The task is to find which of 15 films with (001) faces has an ionisation energy of 4.418 eV, within 0.100 eV. The ionisation energy is calculated for one candidate at a time, with PBE in CP2K. For reference, the table lists the mean nearest-neighbour distance of each candidate, taken from earlier calculations.

```json
[
  {"candidate": "LaTaO4(001)", "crystal structure": "C2/m", "film": "14.2 Å", "mean nearest-neighbour distance (Å)": 1.9981},
  {"candidate": "CaWO4(001)", "crystal structure": "I4_1/a", "film": "5.8 Å", "mean nearest-neighbour distance (Å)": 1.8811},
  {"candidate": "Sn2Pb3S5(001)", "crystal structure": "–", "film": "15 Å, Sn at the surface", "mean nearest-neighbour distance (Å)": 2.8203},
  {"candidate": "Co2SbAsS2(001)", "crystal structure": "P2_1", "film": "11.5 Å", "mean nearest-neighbour distance (Å)": 2.2925},
  {"candidate": "CaBr2(001)", "crystal structure": "–", "film": "11 Å, Ca at the surface", "mean nearest-neighbour distance (Å)": 2.8500},
  {"candidate": "ZnO(001)", "crystal structure": "rock salt", "film": "6.4 Å", "mean nearest-neighbour distance (Å)": 2.1549},
  {"candidate": "Sc2AlN3(001)", "crystal structure": "Immm", "film": "18.3 Å", "mean nearest-neighbour distance (Å)": 2.1071},
  {"candidate": "SrSnO3(001)", "crystal structure": "Pnma", "film": "8.7 Å", "mean nearest-neighbour distance (Å)": 2.1559},
  {"candidate": "HfGeO4(001)", "crystal structure": "I4_1/a", "film": "5.2 Å", "mean nearest-neighbour distance (Å)": 1.8510},
  {"candidate": "SnTe(001)", "crystal structure": "rock salt", "film": "16.0 Å", "mean nearest-neighbour distance (Å)": 3.0856},
  {"candidate": "CrO2(001)", "crystal structure": "–", "film": "7 Å, O at the surface", "mean nearest-neighbour distance (Å)": 1.7764},
  {"candidate": "PbSe(001)", "crystal structure": "rock salt", "film": "6.2 Å", "mean nearest-neighbour distance (Å)": 2.8430},
  {"candidate": "YNbO4(001)", "crystal structure": "P2/c", "film": "10.5 Å", "mean nearest-neighbour distance (Å)": 1.9592},
  {"candidate": "ScTaO4(001)", "crystal structure": "P2/c", "film": "5.2 Å", "mean nearest-neighbour distance (Å)": 1.8929},
  {"candidate": "GeO2(001)", "crystal structure": "rutile", "film": "7.2 Å", "mean nearest-neighbour distance (Å)": 1.8555}
]
```

To decide which candidate to try, we rely on earlier results for films with (001) faces, in which those with a larger mean nearest-neighbour distance mostly have a lower ionisation energy.

The first candidate is HfGeO4(001), whose ionisation energy comes out at 7.337 eV. That is too high, so the next candidate should have a larger mean nearest-neighbour distance: Sn2Pb3S5(001), with 2.8203 Å, which gives 4.411 eV. We have therefore found the crystal in question and can stop here.